This section identifies which of 15 crystals of three elements has a longitudinal speed of sound of 6.2 km/s, within 0.2 km/s. The longitudinal speed of sound is calculated for one candidate at a time with MACE-MPA-0 in MACE 0.3.16. The candidates and their previously known mean atomic mass are as follows.

| candidate | mean atomic mass (u) |
|---|---|
| Ta4Cr2N3 (C2/m) | 96.6 |
| MgPbSe2 (R-3m) | 97.4 |
| FeNi2Pt (P4mm) | 92.1 |
| ScZrAg6 (P-6m2) | 97.9 |
| WSeO6 (Fm-3m) | 44.9 |
| ZrHfN2 (Fdd2) | 74.4 |
| Ti2NbSi6 (C222) | 39.7 |
| MgCdTe2 (I-42d) | 98.0 |
| TiVO4 (P2_1/m) | 27.1 |
| Zr5SnN8 (R-3m) | 49.1 |
| Si3GeSn2 (Cm) | 65.7 |
| Pt3P2Se2 (I2_13) | 115.0 |
| TiOsTe (half-Heusler) | 121.9 |
| ZrHfN2 (P-6m2) | 74.4 |
| SnPb3O6 (R-3) | 83.6 |

For crystals of three elements, previous results show a lower longitudinal speed of sound in most cases where the mean atomic mass is higher. This relation directs the search.

MgCdTe2 is taken first and gives 3.3 km/s. The value lies below the target. The search therefore moves to Zr5SnN8, with a lower mean atomic mass of 49.1 u, and obtains 6.2 km/s. The result matches the target of 6.2 km/s within the tolerance, so this is the crystal that was looked for.